Goal: find the biaxial strain in the (0001) plane that gives Ge7Sn (R3) a mean nearest-neighbour distance of 2.5104 Å, to within 0.0020 Å. Method: GFN1-xTB in tblite. Only 0, +1.2, +2.4 and +3.6 % can be used as settings.

Starting at +3.6 % gives 2.5194 Å. The value so far is too high. Since stretching a crystal usually moves its atoms apart, the next setting is +2.4 %. It gives 2.5100 Å. Close enough. The search stops after two runs. For exactly 2.5104 Å, interpolation gives a setting of about +2.45 %.